The question was which pressure brings the volume per atom of Ti2O (CdI2 type) to 12.01 Å³, give or take 0.02 Å³. I answered it with PBE runs in GPAW 26.7.0. The calculations can only be done at 0, 2, 4 and 6 GPa, so those are the values to pick from.

First I tried 4 GPa. The result was 12.08 Å³. We are too high at this point. It is known that pressure lowers the volume per atom. That points to 6 GPa, which gives 11.97 Å³. Between 4 GPa and 6 GPa there is no other setting. The target of 12.01 Å³ is between their results, yet neither is within the tolerance. So I stop here. The closest is 6 GPa, at 11.97 Å³. Interpolating gives about 5.3 GPa.